The band gap of crystals of space group C2/m: selecting a candidate with a desired value

Among 10 crystals of space group C2/m, a crystal is sought with a band gap of 1.7 eV, within a tolerance of 0.2 eV. The band gap of each candidate is calculated in turn with HSE06@PBE, using GPAW 26.7.0. Relaxation of the crystal structures was carried out in advance with PBEsol. Known values of the mean atomic mass for all candidates are collected in the table below.

```
candidate  mean atomic mass (u)
TaInN2O                    68.0
SiGe4SnN8                  39.2
Rb2TeO3                    57.8
Lu2C2O7                    44.2
Ga2AsP                     61.3
MgS2                       29.5
TaAlO4                     45.3
SnSiO4                     35.1
GaInS3                     56.1
Al2O3                      20.4
```

Earlier results for crystals of space group C2/m show that those with a higher mean atomic mass mostly have a smaller band gap, and this guides the choice of candidates.

TaAlO4 is calculated first and gives 6.0 eV.

Since the value exceeds the target, the next candidate should have a higher mean atomic mass. The choice falls on TaInN2O (68.0 u), which gives 1.8 eV.

With this value, the crystal meets the target of 1.7 eV and the search is complete after two runs.